**Using thickness of a film with (010) faces to adjust the mean nearest-neighbour distance of Ta2NbN3 (Amm2)**

The goal is a mean nearest-neighbour distance of 2.137 Å for Ta2NbN3 (Amm2), with a tolerance of 0.001 Å. We vary the thickness of a film with (010) faces and calculate each case with MACE-MPA-0 in MACE. The available settings are limited to 4.4, 5.9, 7.3 and 8.8 Å. Other settings cannot be computed.

The first run, at 5.9 Å, gives 2.105 Å. This falls short of the target. A single run cannot tell us which way to move, so we add a run at 7.3 Å. It gives 2.136 Å. That is close enough to 2.137 Å, and we can stop here.